The candidates are 11 crystals of space group Cmcm. The goal is a formation energy of -2.384 eV/atom, within 0.090 eV/atom. Each candidate is calculated separately with PBE in Quantum ESPRESSO.

The search uses the known mean atomic mass of each candidate, given below.

```json
[
  {"candidate": "Na3ZrF8", "mean atomic mass (u)": 26.0},
  {"candidate": "TaAsO4", "mean atomic mass (u)": 53.3},
  {"candidate": "BaPb", "mean atomic mass (u)": 172.3},
  {"candidate": "VAsO4", "mean atomic mass (u)": 31.6},
  {"candidate": "K4SbP2", "mean atomic mass (u)": 48.6},
  {"candidate": "Na3HfF8", "mean atomic mass (u)": 33.3},
  {"candidate": "KLaCrO4", "mean atomic mass (u)": 42.0},
  {"candidate": "CaTi2O4", "mean atomic mass (u)": 28.5},
  {"candidate": "MgV2O4", "mean atomic mass (u)": 27.2},
  {"candidate": "ZrTlCuS3", "mean atomic mass (u)": 75.9},
  {"candidate": "LaNiSi2", "mean atomic mass (u)": 63.4}
]
```

In earlier results for crystals of space group Cmcm, the mean atomic mass and the formation energy mostly rise together. Candidates with a higher mean atomic mass are therefore expected to have a higher formation energy. This guides the choice.

1. LaNiSi2 is calculated first. It gives -0.805 eV/atom.
2. The value is too high. Na3ZrF8 is calculated next, because its mean atomic mass of 26.0 u is lower. The result is -2.937 eV/atom.
3. The linear estimate through the last two points is a mean atomic mass of about 35.7 u. No remaining candidate matches it exactly. Na3HfF8 is nearest, at 33.3 u, and gives -2.974 eV/atom.
4. The result for Na3HfF8 does not follow the rule of thumb. It lies further from the target. Other factors besides the mean atomic mass matter. Since the value is too low, the next crystal needs a higher mean atomic mass. K4SbP2 has a mean atomic mass of 48.6 u. Its calculated value is -0.367 eV/atom.
5. This result is too high. The next candidate therefore has a lower mean atomic mass. It is KLaCrO4, with a mean atomic mass of 42.0 u. Its result is -2.363 eV/atom.

This crystal meets the tolerance. The search among candidates is complete.